This search covers 14 crystals that contain tungsten. The target is an elastic constant C12 of 38.7 GPa, within 1.0 GPa. We run rVV10 in the unnamed code for one candidate at a time. The table below shows the formation energy for each candidate. These values come from earlier calculations.

| candidate | formation energy (eV/atom) |
|---|---|
| WSe2 (R3m) | -0.46 |
| W3MoTe8 (P-6m2) | -0.02 |
| W3MoS8 (P-6m2) | -0.92 |
| TaWTe4 (P-6m2) | -0.10 |
| WMo3Te8 (P-6m2) | -0.13 |
| VW3Se2S6 (P3m1) | -0.82 |
| W4Te7Se (P3m1) | -0.02 |
| NbWS4 (P-6m2) | -1.02 |
| WTeSe (P-3m1) | -0.19 |
| NbWTe4 (P-6m2) | -0.16 |
| TaW3Se2S6 (P3m1) | -0.83 |
| W4Te5S3 (P3m1) | -0.26 |
| NbW3Se8 (P-6m2) | -0.54 |
| WTe2 (R3m) | 0.03 |

Which candidate comes next? For crystals that contain tungsten, earlier results help. A higher formation energy there mostly means a lower elastic constant C12.

The search begins with WTeSe, which gives 29.8 GPa. The result is too low, so we go to a lower formation energy. The next candidate is WSe2 (formation energy -0.46 eV/atom). We get 38.5 GPa. This is the crystal we were looking for.